We now ask which of 9 crystals that contain carbon has a minimum direct gap of 5.76 eV, within 0.20 eV. The minimum direct gap is calculated with HSE06 in VASP 6.6.1, one candidate at a time. The crystal structures used here had been relaxed beforehand with rev-vdW-DF2. Each candidate comes with a known mean atomic mass, listed here.

```
candidate	structure	mean atomic mass (u)
Al2TlPC	P4mm	60.3
FeTe2C2N2	C2/m	51.9
SiC	P-6m2	20.0
PbAs2Se5C	P3m1	84.9
AlBCO	P3m1	16.5
SiC	P6_3/mmc	20.0
GeSiC2	P-6m2	31.2
GeC	P6_3/mmc	42.3
CO	P2_13	14.0
```

The choice is guided by what earlier results show for crystals that contain carbon. Within this group, a higher mean atomic mass mostly comes with a smaller minimum direct gap. We begin with GeSiC2, which gives 1.23 eV. That lies below the target, so we look for a lower mean atomic mass. The choice is CO, whose mean atomic mass is 14.0 u, and the result is 7.89 eV. We are above the target, and a crystal with a higher mean atomic mass comes next: SiC (P-6m2), at 20.0 u. Its result is 2.64 eV. From a linear estimate based on the last two runs, the target should lie at a mean atomic mass near 16.4 u. The closest candidate left is AlBCO, with 16.5 u. Its result is 3.01 eV. At this point the search has found no crystal that fits. The wanted mean atomic mass should lie between 14.0 u and 16.5 u, as the results and the guiding rule indicate, and no candidate left to try lies in that range. Across four runs, the closest value was 7.89 eV, for CO.